# Selection by density within crystals of the Cu3Au type

Which of 16 crystals of the Cu3Au type has a density of 3.67 g/cm³, to within 0.40 g/cm³? To answer this, candidates are calculated one after another with PBEsol+D3, using GPAW 26.7.0.

The mean atomic mass of each candidate is already known and is listed in the following table.

```
candidate  mean atomic mass (u)
InAg3                    109.61
Ni3Si                     51.04
Fe3Ge                     60.04
TiAl3                     32.20
Rh3Ir                    125.24
AlCu3                     54.41
CoPd3                     94.55
In3Sb                    116.55
Al3Cu                     36.12
TiRh3                     89.15
Ti3Sn                     65.58
Ni3Pt                     92.79
Cu3Pd                     74.26
AlCo3                     50.95
Co3W                      90.16
NbRu3                     99.03
```

For crystals of the Cu3Au type, a higher mean atomic mass has mostly been accompanied by a higher density in earlier results. This relation is used to direct the search. The search started from NbRu3, for which the calculated density is 11.82 g/cm³. As the value is too high, the search moved to a lower mean atomic mass, taking TiAl3 (32.20 u). The outcome was 3.56 g/cm³. The result matches the target of 3.67 g/cm³, so this is the crystal that was looked for.